For ZnAlGaS4 (I-4), the pressure is to be found at which the density comes to 3.215 g/cm³ ± 0.008 g/cm³. Each setting is calculated with CHGNet 0.3.0 in the chgnet package. We can perform runs at 0, 0.5, 1 and 2 GPa, but at no other settings.

We begin at 0 GPa, which yields 3.165 g/cm³. Because pressure raises the density, a result that is too low tells us which side to search next. The protocol takes 1 GPa and obtains 3.256 g/cm³. From the last two results a linear estimate of 0.55 GPa follows. The nearest available setting to this is 0.5 GPa, which gives 3.213 g/cm³. With this the target of 3.215 g/cm³ is met within the tolerance, and the search is complete.